The lattice parameter c of Ti2SiGe (Pmmm) is to be brought to 4.344 Å, within 0.010 Å, by a suitable choice of pressure. The calculations use PBE in CP2K 2026.2. The choice is limited to 0, 5, 10 and 15 GPa, since these are the only settings at which runs can be made.

At 0 GPa, the first run yields 4.469 Å. It is known that pressure usually shortens the lattice parameters. As the value obtained so far is too high, the search moves to 10 GPa, and the result there is 4.254 Å. A straight line through the last two runs reaches the target at about 5.8 GPa. The nearest available setting is 5 GPa, which gives 4.346 Å. This meets the target of 4.344 Å within the tolerance, and no further runs are needed.